Finding the biaxial strain in the (001) plane that gives LiTi2O4 (spinel) a wanted density

We want the density of LiTi2O4 (spinel) to come to 3.654 g/cm³, within 0.007 g/cm³, by changing the biaxial strain in the (001) plane. Calculations with PBEsol in CP2K show when it does. Keep in mind that runs can be done at 0, +1.5, +3 and +4.5 % and nowhere in between.

The search begins at +4.5 %, which gives 3.612 g/cm³. The value is too low. Since stretching a crystal usually lowers its density, the next setting to try is +1.5 %, which gives 3.707 g/cm³. From the last two runs, a linear estimate puts the target at about +3.2 %. At +3 %, the nearest available setting, the result is 3.658 g/cm³. That is close enough to the target of 3.654 g/cm³, and we are done after three runs.